**Screening crystals of space group I2_12_12_1 for a target minimum direct gap**

Calculations with HSE06 in the unnamed code, one candidate at a time, look for a minimum direct gap of 3.095 eV within 0.200 eV among 8 crystals of space group I2_12_12_1.

Earlier calculations give the mean nearest-neighbour distance of each candidate:

| candidate | mean nearest-neighbour distance (Å) |
|---|---|
| Zn2HgTe3 | 2.727 |
| AsNO | 1.729 |
| LiGaSeS | 2.363 |
| LiInSeS | 2.485 |
| PNO | 1.570 |
| Zn2HgS3 | 2.420 |
| SbNO | 1.919 |
| Zn2HgSe3 | 2.538 |

In earlier results for crystals of space group I2_12_12_1, mean nearest-neighbour distances and minimum direct gaps mostly move in opposite directions: a larger mean nearest-neighbour distance usually means a smaller minimum direct gap. This guides the choice.

1. LiGaSeS first. Its minimum direct gap comes out as 3.660 eV.
2. The result is too high, which points to a larger mean nearest-neighbour distance. The next candidate is therefore LiInSeS, with a mean nearest-neighbour distance of 2.485 Å, and it gives 2.927 eV.

Close enough to 3.095 eV, so this is the crystal sought.